**Dependence of the density of In2O3 (Pbca) on the biaxial strain in the (001) plane**

At what biaxial strain in the (001) plane does the density of In2O3 (Pbca) come to 7.58 g/cm³, within 0.02 g/cm³? To find out, calculations were run with PET-MAD-S 1.6 in UPET. Calculations are available only at the settings -3, -1.5, 0, +1.5 and +3 %.

The search begins at +3 %, where the result is 7.14 g/cm³. At this stage the value was too low. It is known that stretching a crystal usually lowers its density. The search therefore turned to +1.5 %, and the result was 7.25 g/cm³. A straight line through the last two runs reaches the target at about -3.0 %. The nearest available setting is -3 %, which gives 7.57 g/cm³. This is close enough to the target of 7.58 g/cm³, and the search stops.